Which biaxial strain in the (11-20) plane brings the maximum zone-centre phonon frequency without LO shift of AlCuO2 (P6_3/mmc) to 870.0 cm⁻¹, give or take 3.0 cm⁻¹? The answer comes from PBEsol calculations in VASP 6.6.1. At present, the runs are limited to -3.6, -2.4, -1.2 and 0 %.

The first run, at 0 %, gives 834.6 cm⁻¹. A first run at the edge of the range gave a value that was too low. Because settings remain on one side only, -1.2 % is tried next. It gives 852.4 cm⁻¹. Following a straight line through the last two points, the target should be reached near -2.4 %. At -2.4 %, the closest available setting, the result is 871.5 cm⁻¹. Since this lies within the tolerance of the target, no further runs are needed.